Candidates are drawn from 13 crystals with the fluorite structure, and for each in turn the lattice parameter a is calculated with MACE-MPA-0 in MACE 0.3.16. The aim is a value of 4.06 Å, within 0.10 Å. The mean atomic mass of each candidate is already known and is listed below.

```
candidate	mean atomic mass (u)
HfS2	80.87
HgF2	79.53
CrH2	18.00
SrI2	113.81
AuSb2	146.83
RuO2	44.36
SrCl2	52.84
SrF2	41.87
TiO2	26.62
BiO2	80.33
SiGe2	57.78
SrBr2	82.48
IrSn2	143.21
```

Among crystals with the fluorite structure, a higher mean atomic mass has mostly gone with a larger lattice parameter a in earlier results, and the choice is guided by this. For HfS2, the first candidate, the lattice parameter a comes out at 6.24 Å. The result exceeds the target. The next candidate is therefore TiO2, whose mean atomic mass is lower at 26.62 u, and it yields 4.83 Å. The value lies above the target, so CrH2, whose mean atomic mass of 18.00 u is lower, is calculated next, giving 4.11 Å. With 4.11 Å, CrH2 satisfies the target of 4.06 Å, after three runs.